Which of the 13 crystals that contain gallium has a band gap of 1.520 eV, within 0.200 eV? To answer this, candidates were calculated one after another with DD-RSH-CAM in VASP. The crystal structures used in these calculations had previously been relaxed with r2SCAN. The mean atomic mass, which is already known for every candidate, is listed below.

| candidate | structure | mean atomic mass (u) |
|---|---|---|
| GaAl3N4 | R-3m | 26 |
| GaInP2 | P-4m2 | 62 |
| GaP | zinc blende | 50 |
| GaAl3N4 | P-43m | 26 |
| Ga2Te5 | I4/m | 111 |
| LiGaO2 | R3m | 27 |
| Ga2O3 | C2/m | 37 |
| GaInCdO4 | R3m | 52 |
| AlGaTe5 | I-4 | 105 |
| MgGa2O4 | R3m | 33 |
| MgAlGaO4 | Imma | 26 |
| AlGaAg2S4 | I-4 | 55 |
| Ga3InP4 | P-43m | 56 |

For crystals that contain gallium, previous calculations indicate that those with a higher mean atomic mass mostly have a smaller band gap, and the next candidate was chosen on this basis.

The search started with GaInCdO4, yielding 3.046 eV. To lower the value, a candidate with a higher mean atomic mass was selected. Ga3InP4, with 56 u, gave 2.080 eV. The result lies above the target. The next candidate, GaInP2, has a higher mean atomic mass (62 u) and gave 1.749 eV. Since the value was too high, AlGaTe5 was calculated next, its mean atomic mass of 105 u being higher. The result was 1.806 eV. Against expectation, AlGaTe5 took the value further from the target. The mean atomic mass therefore does not determine the outcome on its own, and the search proceeded. With the result above the target, the search moved to Ga2Te5, whose mean atomic mass is higher at 111 u, and obtained 1.655 eV. As the value lies within the tolerance, this is the crystal sought, found after five runs.